# A search among crystals that contain tellurium for a given effective electron mass: progress report

Using GLLB-SC in GPAW, we calculate the effective electron mass of 10 crystals that contain tellurium one at a time until we find one at 0.112 mₑ, within 0.004 mₑ. The crystal structures were relaxed beforehand with HSE06, a different method from the one used for these values. The table below lists the minimum direct gap of each candidate, taken from earlier calculations.

```
candidate     structure  minimum direct gap (eV)
GaCuTe2           I-42d                      0.9
CdTe           wurtzite                      1.4
AlCuTe2           I-42d                      2.4
BeTe        zinc blende                      4.9
PbTe          rock salt                      1.5
ZnTe           wurtzite                      1.9
Ge2Bi2Te5            Cm                      0.8
Mg2ZnCdTe4           Cm                      2.5
ZnTe        zinc blende                      1.9
ZnTe             P6_422                      0.7
```

Among crystals that contain tellurium, a larger minimum direct gap has mostly gone together with a larger effective electron mass in earlier results. That trend helps decide which candidate to try next. Our first calculation was for PbTe. Its effective electron mass is 0.156 mₑ. The target lies lower, so we went to a crystal with a smaller minimum direct gap: Ge2Bi2Te5, at 0.8 eV, which gives 0.114 mₑ. The result lies close enough to 0.112 mₑ, which makes this crystal the one we wanted. The search ended after two runs.